The search covers 8 films that contain aluminium. Target: an ionisation energy of 5.98 eV, tolerance 0.03 eV. Each candidate is calculated separately with r2SCAN+D3(BJ) in GPAW. Structures: relaxed in advance with r2SCAN, not with the method used for these values. Known band gaps of the candidates, from earlier calculations, are as follows.

```
candidate	crystal structure	film	band gap (eV)
AlGa2SbAs2(100)	I-4m2	8.2 Å	1.046
AlGaPN(11-20)	P3m1	8.7 Å	1.099
AlGa4As5(010)	Cm	6.0 Å	0.571
Al3As2P(11-20)	P3m1	7.9 Å	1.589
AlP(10-10)	wurtzite	6.7 Å	2.189
AlGa2As2P(010)	Imm2	7.9 Å	1.414
AlGaInP3(010)	Cm	3.9 Å	2.362
AlIn2As3(100)	I-4m2	10.5 Å	1.090
```

Among films that contain aluminium, band gap and ionisation energy mostly rise together in earlier results: a larger band gap goes with a higher ionisation energy. The search uses this.

The search starts with Al3As2P(11-20), which gives 5.77 eV. The last value is too low. Moving to a larger band gap, the next candidate is AlP(10-10), with 2.189 eV. It gives 6.00 eV. This crystal satisfies the requirement, so no further candidates are checked. Total: two runs.